# Adjusting the biaxial strain in the (001) plane to reach a wanted volume per atom in SnTe (rock salt)

We want the biaxial strain in the (001) plane at which SnTe (rock salt) has a volume per atom of 29.880 Å³. A deviation of up to 0.090 Å³ is acceptable. The calculations use LDA in VASP 6.6.1. The allowed settings are -1, 0, +1 and +2 %, and no others.

At 0 %, the calculation gives 30.433 Å³. We have a value that is too high. It is known that stretching a crystal usually gives it more volume. That points the search toward -1 %. With -1 % we obtain 29.855 Å³.

This lies within the tolerance, so we are done. The exact target of 29.880 Å³ would correspond, by interpolation, to about -0.96 %.